Minimum direct gap of AgGaS2 (I-42d) as a function of thickness of a film with (110) faces

The question is this. At what thickness of a film with (110) faces does the minimum direct gap of AgGaS2 (I-42d) reach 1.356 eV, within 0.020 eV? We answer it with PBEsol calculations in the unnamed plane-wave code. Runs are only possible at 6, 10, 14 and 18 Å.

Run one, at 6 Å, returns 1.800 eV. Starting at an extreme setting gave a value that was too high. Only one direction is now open. The next run uses 10 Å and returns 1.683 eV. That step went the right way but not far enough. We go further, to 14 Å. This gives 1.501 eV. We have not gone far enough. The next run is at 18 Å, a step further on. It returns 1.352 eV. That lies within the tolerance. The search is complete after four runs.